**Which biaxial strain in the (0001) plane brings SiC (R3m) to the target mean nearest-neighbour distance?**

The aim is to find the biaxial strain in the (0001) plane at which SiC (R3m) reaches a mean nearest-neighbour distance of 1.8999 Å, to within 0.0005 Å. We use PET-OMat-S calculations, run in UPET 0.3.1. The workflow supports runs at -0.8, 0, +0.8 and +1.6 % and at no other settings.

We start at 0 %, which gives 1.8945 Å.

With the value too low at this point, the physics helps: stretching a crystal usually moves its atoms apart. Following that, the next setting is +1.6 %, which gave 1.9015 Å.

With the target between the values at 0 % and +1.6 %, a run at +0.8 %, which sits between them, is the obvious next step. It gives 1.9002 Å.

This meets the target of 1.8999 Å within the tolerance, so no further runs are needed.

To hit 1.8999 Å exactly, interpolation between the runs points to about +0.758 %.